Searching crystals that contain lithium for a given static permittivity

Which of 8 crystals that contain lithium has a static permittivity of 9.13, within 0.70? The static permittivity was calculated for one candidate at a time with r2SCAN in the unnamed plane-wave code.

Earlier calculations provide the band gap for every candidate, as given in the following table.

| candidate | structure | band gap (eV) |
|---|---|---|
| Li9SbAs2 | Immm | 1.37 |
| LiAlO2 | R3m | 2.80 |
| Li2SnF6 | P321 | 6.44 |
| Li3As | Fm-3m | 1.63 |
| LiNbO3 | R3c | 4.00 |
| Li3Al2GaO6 | Cm | 2.17 |
| Li2SiF6 | P321 | 9.58 |
| Li2GeF6 | P321 | 7.55 |

Among crystals that contain lithium, a larger band gap has in earlier results mostly gone together with a lower static permittivity, and the search makes use of this.

Starting with LiNbO3, the result is 34.35. As the result exceeds the target, the search moves to a larger band gap. The next candidate, Li2SiF6 (9.58 eV), yields 6.06. The next candidate is Li2GeF6, selected for its smaller band gap of 7.55 eV, since the previous value was too low. Its result is 6.30. To raise the result, a candidate with a smaller band gap is needed. Li2SnF6, at 6.44 eV, gives 6.73. No untried candidate has a band gap in the range from 4.00 eV to 6.44 eV, which is where the results so far and the guiding rule place the wanted crystal. The search therefore stops here. The nearest value obtained was 6.73, for Li2SnF6.